## Finding the pressure that gives BaSe (rock salt) the minimum direct gap we want

For BaSe (rock salt), we look for the pressure that brings the minimum direct gap to 2.13 eV, within 0.02 eV. Each run uses TPSS in VASP 6.6.1. The settings we can actually compute are 0, 1, 2 and 4 GPa, and that is the full list.

Our first try is at 0 GPa, and it comes out at 2.31 eV. Starting at an end of the range, we get a value that is too high. That leaves one direction to search in. 1 GPa comes next and gives 2.25 eV. We move in the right direction, just not far enough. Next comes 2 GPa, and it gives 2.19 eV. We're heading the right way and need to go further, so we run 4 GPa and get 2.09 eV. The target of 2.13 eV falls between the results for 2 GPa and 4 GPa, two neighbouring settings, but neither result lands within the tolerance. The closer one is 4 GPa, at 2.09 eV. If we draw a straight line between the two results, it reaches 2.13 eV at about 3.2 GPa.

The table below lists every run from above, in the order we ran them.

| pressure (GPa) | minimum direct gap (eV) |
|---|---|
| 0 | 2.31 |
| 1 | 2.25 |
| 2 | 2.19 |
| 4 | 2.09 |